The target is a uniaxial stress of 2.6 GPa for FeCoNi (P2/m), within 0.5 GPa. The setting to vary is strain along [001] under uniaxial stress. Each run uses MACE-MPA-0 in MACE 0.3.16. The settings at which a calculation may be performed are restricted to -1.6, -0.8, +0.8 and +1.6 %.

The first run is at -1.6 %. It gives -4.7 GPa. So far the result was too low. It is known that more stretching needs more tensile stress. That pointed to +0.8 % as the next setting. The run gave 2.3 GPa. The target is met within the tolerance. That ends the search after two runs.